**Setting the density of Cd2SeS (P-4m2) by share of Cd replaced by Zn**

The goal is the share of Cd replaced by Zn at which Cd2SeS (P-4m2) has a density of 4.932 g/cm³, to within 0.020 g/cm³. Each run uses PBE in VASP. The available settings are 0, 25, 50, 75 and 100 %. No others can be computed.

The first run, at 100 %, gives 4.595 g/cm³. The result is too low, and the first run sat at the edge of the range. So only one direction is left. Running 50 % gives 4.861 g/cm³. Assuming a straight line through the last two runs, the target falls at about 37 %. The nearest setting, 25 %, gives 4.941 g/cm³. That is within the tolerance, so no further run is needed. Total: three runs.